### Finding a wanted maximum gap near the Fermi level among point defects in crystals that contain zirconium

I used PBE in GPAW 26.7.0 to find which of 8 point defects in crystals that contain zirconium reaches a maximum gap near the Fermi level of 1.8 eV. The tolerance was 0.1 eV, and each run covered one candidate.

Earlier calculations give the change in volume per atom of each candidate. Here they are:

<table>
<tr><th>candidate</th><th>crystal structure</th><th>defect</th><th>change in volume (%)</th></tr>
<tr><td>Ca2ZrHfS6</td><td>R3</td><td>Se-doped, cell of 30 atoms</td><td>0.82</td></tr>
<tr><td>ZrHfSi2O8</td><td>I-4m2</td><td>25% Al</td><td>1.69</td></tr>
<tr><td>BaZrO3</td><td>cubic perovskite</td><td>16.7% N</td><td>2.04</td></tr>
<tr><td>Zr2Fe2AsI</td><td>R3m</td><td>Pb-doped, cell of 24 atoms</td><td>2.59</td></tr>
<tr><td>ZrSiC2</td><td>P6_3mc</td><td>La-doped, cell of 32 atoms</td><td>2.20</td></tr>
<tr><td>Ba2ZrSnO6</td><td>P4/mmm</td><td>Sb-doped, cell of 40 atoms</td><td>1.00</td></tr>
<tr><td>Zr2SiGeO8</td><td>I-4</td><td>Ta-doped, cell of 48 atoms</td><td>-0.49</td></tr>
<tr><td>ZrTiO4</td><td>Pmn2_1</td><td>Nb-doped, cell of 24 atoms</td><td>1.56</td></tr>
</table>

I went by a trend seen in earlier results for point defects in crystals that contain zirconium. Those with a larger change in volume per atom mostly have a smaller maximum gap near the Fermi level.

The first candidate is ZrHfSi2O8 with 25% Al. Its maximum gap near the Fermi level comes out as 4.9 eV. Too high, so I picked Pb-doped Zr2Fe2AsI, whose change in volume per atom is larger at 2.59 %. Its result is 0.4 eV. A straight line through the last two results puts the target at a change in volume per atom of about 2.31 %. La-doped ZrSiC2 comes nearest among those left, at 2.20 %. It gives 0.2 eV. With La-doped ZrSiC2, the rule of thumb failed. Other factors besides change in volume per atom matter here. A result below the target was obtained, so BaZrO3 with 16.7% N was selected, having a smaller change in volume per atom of 2.04 %. The calculation gave 1.8 eV. That matches the target of 1.8 eV. The search ends with this crystal, after four runs.